The task is to find a crystal with a product of resistivity and mean free path of 11.122 ×10⁻¹⁶ Ω m², within 0.300 ×10⁻¹⁶ Ω m². There are 14 crystals that contain copper to choose from. We calculate them one by one with PBEsol in VASP.

The volume per atom of every candidate is known from earlier calculations. Here they are.

| candidate | structure | volume per atom (Å³) |
|---|---|---|
| TiCoCu2 | P4mm | 12.1 |
| Cu5Ag | P4/mmm | 12.3 |
| Zn2Cu3Pd | P-3m1 | 12.6 |
| TiCuW | P4/nmm | 14.3 |
| Cu3Pd | I4/mmm | 12.2 |
| Ti2Al2Cu | R3m | 15.5 |
| InCuPb2 | P4/mmm | 24.0 |
| NiCu | WC type | 10.8 |
| CoCu | Pmmn | 10.8 |
| CuPt4Ir | I422 | 15.0 |
| CaCu2Si2 | I4/mmm | 15.8 |
| AlCu2Mo | F-43m | 13.3 |
| NiCu3 | P4/mmm | 11.1 |
| NiCu3Pt | P3m1 | 13.2 |

We choose the next candidate with a rule from earlier results. For crystals that contain copper, the product of resistivity and mean free path is mostly larger when the volume per atom is larger.

We start with Cu5Ag. The result is 7.473 ×10⁻¹⁶ Ω m². The value is below the target. Next comes CaCu2Si2, whose volume per atom is larger at 15.8 Å³. The result is 11.954 ×10⁻¹⁶ Ω m². A linear estimate through the two most recent results gives a volume per atom of about 15.2 Å³. Of the candidates still available, CuPt4Ir lies nearest at 15.0 Å³, and its result is 12.385 ×10⁻¹⁶ Ω m². This goes against our guide. The result for CuPt4Ir is further from the target. Clearly the volume per atom does not decide everything. The search goes on. A value above the target calls for a smaller volume per atom. The choice is AlCu2Mo, whose volume per atom is 13.3 Å³, and its result is 9.312 ×10⁻¹⁶ Ω m². The straight line through the last two results reaches the target at a volume per atom of about 14.3 Å³, and TiCuW (14.3 Å³) is closest among those left. It gives 11.184 ×10⁻¹⁶ Ω m². We have found a match. TiCuW gives 11.184 ×10⁻¹⁶ Ω m².